# Reaching a chosen maximum zone-centre phonon frequency without LO shift in GaInN2 (P3m1) by adjusting the pressure

This work finds, by PBEsol calculations with VASP, the pressure for which the maximum zone-centre phonon frequency without LO shift of GaInN2 (P3m1) equals 663.02 cm⁻¹ to within 2.00 cm⁻¹. The accessible settings are limited to 0, 3, 6 and 9 GPa.

The first run, at 0 GPa, gives 645.76 cm⁻¹.

Here the first setting, taken from one end of the range, gave too low a result. Consequently, the search moves to 3 GPa, which gives 662.65 cm⁻¹. Since this matches the target of 663.02 cm⁻¹ within the tolerance, no further runs are needed.